Density of states near the Fermi level among crystals that contain iron

We search 10 crystals that contain iron for a density of states near the Fermi level of 0.9 states/eV per atom, within 0.1 states/eV per atom, calculating one candidate at a time with PBE in SIESTA 5.4.2. All calculations start from structures relaxed with PBEsol. The following table lists the mean atomic mass of each candidate, which is already available.

| candidate | mean atomic mass (u) |
|---|---|
| FeCo2Pt (Pmmm) | 92.20 |
| FeCoB2 (P2_1/m) | 34.10 |
| TlFeNiS2 (I-4m2) | 76.61 |
| LaFeO3 (Imma) | 48.55 |
| MnFeGe (P6_3/mmc) | 61.14 |
| FeCuTeSe (R3m) | 81.49 |
| CaFe2P2 (I4/mmm) | 42.74 |
| FePd (R-3m) | 81.13 |
| Fe3Sn (P6_3/mmc) | 71.56 |
| SrFeO3 (cubic perovskite) | 38.29 |

Since earlier results for crystals that contain iron mostly pair a higher mean atomic mass with a higher density of states near the Fermi level, the candidates are chosen accordingly. The first candidate is MnFeGe, with a density of states near the Fermi level of 0.7 states/eV per atom. This is too low, so a crystal with a higher mean atomic mass is next: FePd, with a mean atomic mass of 81.13 u. It gives 0.9 states/eV per atom. This result lies within the tolerance, so this crystal is the one looked for.